**Density of Co2PdPtSi2 (P-4m2) as a function of strain along [001] under uniaxial stress, and where it meets the target**

Using PBE in Quantum ESPRESSO, I looked for the strain along [001] under uniaxial stress that brings the density of Co2PdPtSi2 (P-4m2) to 9.44 g/cm³, to within 0.01 g/cm³. I should say that runs are possible at 0, +1.5, +3 and +4.5 % and at nothing in between.

Starting at +4.5 %, the result was 9.30 g/cm³.

The value so far is too low. Since stretching a crystal usually lowers its density, the next setting belongs on the side that corrects this, so I tried +3 %, which gives 9.37 g/cm³.

A linear estimate from the last two runs gives about +1.5 %. The next run was therefore at +1.5 %, the nearest available setting, with a result of 9.44 g/cm³.

This result is close enough to 9.44 g/cm³, so no further runs are needed. The search took three runs in total.